On the dependence of the mean nearest-neighbour distance of Ti3TaNb4Ru8 (P4mm) on biaxial strain in the (100) plane

For Ti3TaNb4Ru8 (P4mm), we seek the biaxial strain in the (100) plane that brings the mean nearest-neighbour distance to 2.6828 Å, allowing a deviation of 0.0006 Å. The values come from VASP calculations with r2SCAN. Calculations are available at -0.5, 0, +0.5 and +1 % and at no other settings.

Starting at +0.5 % gives a value of 2.6770 Å.

It is known that stretching a crystal usually moves its atoms apart. Given a value that is too low, the search turns to +1 %, where the result is 2.6827 Å.

That is close enough to the target of 2.6828 Å, so no further run is needed.